# Search of point defects in crystals that contain antimony for a wanted change in volume per atom

It was to be found which of 11 point defects in crystals that contain antimony reaches a change in volume per atom of -0.73 %, within 0.10 %. For this, the candidates were calculated one at a time with PBEsol, using VASP.

From earlier calculations, the following values of distance to the site's neighbours are available for the candidates:

```
candidate     crystal structure                      defect  mean distance to neighbours (Å)
GaInSb2                     R3m  Mg-doped, cell of 28 atoms                            2.791
Al2SbP                     Pmm2  Cd-doped, cell of 24 atoms                            2.590
CaCuSb                 P6_3/mmc  Te-doped, cell of 24 atoms                            2.595
GaInSbAs                   P3m1  Si-doped, cell of 36 atoms                            2.531
Al4Ga4SbAs7                  Pm  Sn-doped, cell of 32 atoms                            2.643
Ga4Sb3P                   P-43m  Pb-doped, cell of 32 atoms                            2.846
AlGa2InSb4                 Pmm2  Ge-doped, cell of 32 atoms                            2.529
Al4Ga3Sb3As4                R3m  Sn-doped, cell of 42 atoms                            2.755
Mo3Sb7                    Im-3m                    3.57% Cd                            3.052
Al2InSb2As                 P3m1  Si-doped, cell of 24 atoms                            2.460
Li3Sb                  P6_3/mmc                    16.7% Hg                            2.908
```

Earlier results for point defects in crystals that contain antimony show that those with a larger distance to the site's neighbours mostly have a larger change in volume per atom, and this was used to guide the choice of candidates. For Cd-doped Al2SbP, the first candidate, the change in volume per atom came out as 1.00 %. Too high a result was obtained, and the next candidate, Si-doped Al2InSb2As, was picked for its smaller distance to the site's neighbours of 2.460 Å. Its result is -2.08 %. A linear estimate from the last two results places the target at a distance to the site's neighbours of about 2.517 Å. The nearest remaining candidate is Ge-doped AlGa2InSb4, at 2.529 Å, which gave -1.43 %. Too low, so the search moved to a larger distance to the site's neighbours, choosing Si-doped GaInSbAs at 2.531 Å. It gave 0.18 %. No crystal meeting the criteria was identified in four runs. A distance to the site's neighbours in the range 2.529 Å to 2.531 Å is indicated by the results and by the rule used for the search, but no candidate that has not yet been tried lies in that range. The best result, -1.43 %, was obtained for Ge-doped AlGa2InSb4.